Among 12 crystals that contain lithium, we look for a Fermi velocity of 8.9 ×10⁵ m/s within 0.3 ×10⁵ m/s, calculating one candidate after another with PBE in CP2K 2026.2. The crystal structures had been relaxed with PBEsol before these calculations. The mean atomic masses of the candidates, known in advance, are:

\begin{tabular}{lrr}
\hline
candidate & structure & mean atomic mass (u) \\
\hline
LiZn & Fd-3m & 36.2 \\
LiWO2 & R-3m & 55.7 \\
LiNiO2 & R-3m & 24.4 \\
Li2GaPt & F-43m & 69.7 \\
Li2AgSn & F-43m & 60.1 \\
Li2GaRh & F-43m & 46.6 \\
LiInAgPd & F-43m & 84.0 \\
LiAg2Sn & Heusler & 85.3 \\
Li2CdAg & F-43m & 58.5 \\
Li3Au & Fm-3m & 54.4 \\
LiTa2Mo & Heusler & 116.2 \\
LiTi2 & I4/mmm & 34.2 \\
\hline
\end{tabular}

Earlier results for crystals that contain lithium show that those with a higher mean atomic mass mostly have a higher Fermi velocity. This guides the choice of candidates.

First, LiInAgPd: the result is 10.7 ×10⁵ m/s. To bring the value down, the next candidate has a lower mean atomic mass. This is Li2GaPt at 69.7 u, giving 8.7 ×10⁵ m/s. With this, the crystal that was looked for is found.